At what pressure does the maximum atomic spin moment of CdFe4PbB4 (Cmmm) reach 1.151 μB, within 0.005 μB? We answer this with calculations using PBE in VASP 6.6.1. Only the following settings are available for runs: 0, 4, 8 and 16 GPa.

A first calculation at 4 GPa yields 1.137 μB.
The value is below the target. With only one run we do not yet know the direction, so we try 16 GPa and obtain 1.045 μB.
The last step went the wrong way, so we try 0 GPa, on the other side. This gives 1.164 μB.
Between 0 GPa and 4 GPa, which are adjacent settings, the result crosses the target of 1.151 μB. Neither of them is within the tolerance, however. Of the two, 0 GPa comes closest with 1.164 μB. Drawing a straight line between the two results, we would expect the target at about 1.9 GPa.